Out of 11 crystals of space group I-42d, we want one whose density comes to 3.00 g/cm³, with a tolerance of 0.10 g/cm³. The density is computed with r2SCAN+SOC in the unnamed plane-wave code, one candidate after another.

The following table gives the known mean atomic mass for each candidate.

| candidate | mean atomic mass (u) |
|---|---|
| MgHgTe2 | 120 |
| ScCuSe2 | 67 |
| ZnBeTe2 | 82 |
| YCuTe2 | 102 |
| AgInTe2 | 119 |
| LiGaS2 | 35 |
| AlAgTe2 | 98 |
| InCuTe2 | 108 |
| ZnSiP2 | 39 |
| TlCuSe2 | 106 |
| ZnSiAs2 | 61 |

Within crystals of space group I-42d, earlier results link the two properties. Crystals with a higher mean atomic mass mostly have a higher density, and we pick the next candidate with this in mind.

First we calculate ZnBeTe2 and get 5.38 g/cm³.

To bring the result down, we choose LiGaS2, whose mean atomic mass of 35 u is lower. Its result is 2.93 g/cm³.

This crystal meets the target of 3.00 g/cm³ within the tolerance, so we stop after two runs.